**Finding the biaxial strain in the (0001) plane at which Ti4ZnPbN2 (P-6m2) reaches a given density**

Here it is shown how the biaxial strain in the (0001) plane can be found at which the density of Ti4ZnPbN2 (P-6m2) equals 7.205 g/cm³ to within 0.010 g/cm³. Each run is a calculation with r2SCAN in the unnamed plane-wave code. Runs are restricted to a fixed set of settings, namely -0.8, 0, +0.8 and +1.6 %.

At 0 %, the first run gives 7.278 g/cm³.

So far the result is too high. It is known that stretching a crystal usually lowers its density. Accordingly, +1.6 % is tried next, and 7.129 g/cm³ is obtained.

The next setting is found with a straight line through the last two runs, which meets the target at about +0.78 %. At +0.8 %, the nearest setting available, a value of 7.208 g/cm³ is obtained.

The difference from the target, 7.205 g/cm³, is now within the tolerance, so the search can be ended.

A complete list of the runs, in the order in which they were made, is given below.

```
strain (%),density (g/cm³)
0,7.278
1.6,7.129
0.8,7.208
```